Finding the right surface energy among films that contain tin

Which of 10 films that contain tin has a surface energy of 1.24 J/m², within 0.05 J/m²? We calculate the surface energy with PBE in Quantum ESPRESSO 7.5, one candidate at a time. From earlier calculations, each candidate has a known mean nearest-neighbour distance. The table collects them.

| candidate | crystal structure | film | mean nearest-neighbour distance (Å) |
|---|---|---|---|
| GeSn3C2(11-20) | P3m1 | 7.6 Å | 2.25 |
| CuAuSnBi(11-20) | P3m1 | 6.7 Å | 2.71 |
| MgSnBi2(11-20) | R3m | 9.7 Å | 2.89 |
| Sn3N4(0001) | P6_3/m | 8.7 Å | 2.03 |
| GeSnO4(001) | P2_1/c | 10.3 Å | 1.88 |
| SnSiO4(100) | Pmn2_1 | 4.5 Å | 1.74 |
| ZnSn2O5(001) | Cmcm | 5.2 Å | 1.98 |
| ZnSnN2(11-20) | R3m | 6.8 Å | 2.00 |
| HfSn2(0001) | P6_222 | 12.8 Å | 2.98 |
| SnPbBi2(11-20) | P3m1 | 10.1 Å | 3.12 |

We can lean on earlier results for films that contain tin. In those, crystals with a larger mean nearest-neighbour distance mostly had a lower surface energy. The choice follows this trend.

1. We start with ZnSnN2(11-20). The result is 1.15 J/m².
2. That is too low. So next we pick a crystal with a smaller mean nearest-neighbour distance: GeSnO4(001), at 1.88 Å. It gives 1.21 J/m².

That is close enough to 1.24 J/m². This crystal is the one we wanted.